# Dependence of the uniaxial stress of Si4GeSn3 (Cm) on strain along [100] under uniaxial stress

The aim is to find the strain along [100] under uniaxial stress at which the uniaxial stress of Si4GeSn3 (Cm) reaches 1.15 GPa, within 0.20 GPa. This is determined by calculations with r2SCAN in VASP 6.6.1. The setting can take only the values -2, -1, +1 and +2 %, and no others are available for calculation.

A first calculation at -1 % gives a value of -1.17 GPa.

At this stage the result was too low. It is known that more stretching needs more tensile stress. Accordingly, the search moved to +1 %, where the calculated value was 1.13 GPa.

This satisfies the tolerance. In total the search comprised two runs.